My aim was to find the strain along [100] under uniaxial stress for which the minimum direct gap of Zn4Si2GeSnN8 (P1) comes to 1.96 eV with an accuracy of 0.01 eV. I did this with PBE in GPAW 26.7.0. Runs were possible only at -3, -2, -1 and 0 %, so I had to choose from these values.

The first calculation was at 0 %, and the result was 1.79 eV. The starting setting was already at the limit of the range, and the value was too low, so only one direction was left to search. The run with −1 % gave 1.85 eV.

A linear estimate from the last two runs put the target at about −2.8 %. I could not use that value exactly, so I ran −3 % instead and obtained 1.96 eV. Because this result is within the tolerance of the target, I did not need any further runs.